The target is a maximum zone-centre phonon frequency without LO shift of 355 cm⁻¹ for Nb4Se3S (P-6m2), within 2 cm⁻¹. The setting to vary is the pressure. Each run uses PET-OMat-S in UPET. The available settings are 0, 5, 10 and 15 GPa. No others can be used.

A run at 0 GPa comes first. It returns 327 cm⁻¹. An extreme setting was tried first. The value there is too low. Only one direction is left open. Setting 10 GPa is run next. It yields 355 cm⁻¹. This is close enough. The search is complete after two runs.